The question here is at which biaxial strain in the (100) plane the in-plane stress of SnSiO4 (P2_1) reaches -0.6 GPa, to within 0.1 GPa. We answer it with PBE calculations in VASP 6.6.1. Only the settings -1.6, -0.8, +0.8 and +1.6 % are available for runs.

Starting at -0.8 %, the result is -0.3 GPa. So far the result is too high, and we know that more stretching needs more tensile stress. That points to -1.6 % as the next setting. It gives -0.6 GPa. This meets the target of -0.6 GPa within the tolerance, so no further runs are needed.